For Ti4Si3Ge (P2/m), the aim is a density of 5.47 g/cm³ within 0.03 g/cm³, reached by varying the pressure. The runs use PBEsol in VASP. Runs can be carried out at 0, 5, 10 and 15 GPa, and at no other setting.

A first calculation at 0 GPa yields 4.97 g/cm³.

Physical reasoning fixes the next step. The present value is too low, and pressure raises the density, so the search continues with 10 GPa, giving 5.33 g/cm³.

The last two runs, joined by a straight line, point to roughly 13.9 GPa. At 15 GPa, the closest setting that can be used, the result is 5.47 g/cm³.

With the result inside the tolerance, the search is complete after three runs.